# Which of the crystals that contain gallium has the elastic constant C12 we need

Here is the search for an elastic constant C12 of 162 GPa, within 4 GPa, among 10 crystals that contain gallium. The elastic constant C12 was calculated for one candidate at a time, with r2SCAN in the unnamed plane-wave code.

Here are the formation energies of the candidates, as known from previous calculations:

| candidate | structure | formation energy (eV/atom) |
|---|---|---|
| Al5GaN6 | P31m | -1.4689 |
| Al2GaN3 | P3m1 | -1.3004 |
| Ga3AlN4 | R-3m | -0.4841 |
| GaAgSe2 | I-42d | -0.5423 |
| MgGa2Se4 | I-4 | -0.9387 |
| ScAlGa2N4 | P-42m | -1.1181 |
| Ga2PN | P3m1 | -0.2887 |
| GaIn5N6 | P31m | -0.1757 |
| GaInO3 | P6_3/mmc | -1.9706 |
| GaN | zinc blende | -0.6470 |

For crystals that contain gallium, previous results suggest that where the formation energy is higher, the elastic constant C12 is mostly lower. I let that guide the search.

1. I started with Ga2PN, which came out at 81 GPa.
2. Being below the target, this pointed towards a lower formation energy, so I took Al2GaN3 next, with a formation energy of -1.3004 eV/atom, and got 137 GPa.
3. Since the result is below the target, I picked Al5GaN6, whose formation energy is lower, at -1.4689 eV/atom. It came out at 137 GPa.
4. With the result too low, I turned to GaInO3, which has a lower formation energy (-1.9706 eV/atom), and obtained 162 GPa.

So this is the crystal in question, and the search ended after four runs.